# Finding the biaxial strain in the (001) plane that gives LaS (rock salt) the wanted Drude plasma energy

We looked for the biaxial strain in the (001) plane at which the Drude plasma energy of LaS (rock salt) comes to 5.833 eV, give or take 0.020 eV. All runs were done with r2SCAN in the unnamed code. The available runs cover -2, -1, 0, +1 and +2 %, and nothing in between or beyond.

We start at +2 %, which gives 5.637 eV.

At the end of the range, the first run gave a value that is too low. That leaves settings on one side only. Next is +1 %, which gives 5.730 eV.

Going by a straight line through the last two runs, the target should be at about -0.1 %. Running at the nearest setting, 0 %, gives 5.829 eV.

It is within the tolerance, so the search is done after three runs.